### Solution sheet: biaxial strain in the (010) plane and the band gap of ZrTi3O8 (C222)

Goal: the biaxial strain in the (010) plane where ZrTi3O8 (C222)'s band gap comes to 1.992 eV, within 0.020 eV. Calculations are done with PBE in VASP. The available settings are -1.5, 0, +1.5 and +3 %, and no others.

The calculation at -1.5 % comes first. It gives 2.382 eV. Run one used an end setting and came out too high. That leaves settings on one side only. Next is 0 %, which gives 2.231 eV.

A straight line through the last two runs reaches the target at about +2.4 %. The nearest available setting is +3 %. It gives 1.991 eV. This is within the tolerance. The search ends.